## Screening of crystals that contain nitrogen for a given maximum zone-centre phonon frequency without LO shift

The question is which of 10 crystals that contain nitrogen has a maximum zone-centre phonon frequency without LO shift of 1374.57 cm⁻¹, within 10.00 cm⁻¹. The maximum zone-centre phonon frequency without LO shift is calculated for one candidate at a time with SevenNet-l3i5+D3(BJ) in SevenNet.

The following table lists the candidates with their previously known mean atomic mass.

```
candidate     structure  mean atomic mass (u)
ScInN2             C2/m                  46.9
Sr2NF              R-3m                  52.1
La2Lu2N3F3           Pm                  72.7
GaN         zinc blende                  41.9
Li2ZrN2           P-3m1                  26.6
AlB6N7             Fmm2                  13.6
YAlN2             P-6m2                  36.0
Al5GaN6            P31m                  24.1
InBN2             P-4m2                  38.4
YScAl2N4           P4mm                  30.5
```

The choice of the next candidate is guided by earlier results for crystals that contain nitrogen, in which a higher mean atomic mass is mostly accompanied by a lower maximum zone-centre phonon frequency without LO shift.

The first candidate is Sr2NF, with a calculated maximum zone-centre phonon frequency without LO shift of 395.50 cm⁻¹.

As the value is too low, a candidate with a lower mean atomic mass is selected, namely AlB6N7, with 13.6 u. Its result is 1376.39 cm⁻¹.

The crystal thus meets the target of 1374.57 cm⁻¹, and the search concludes.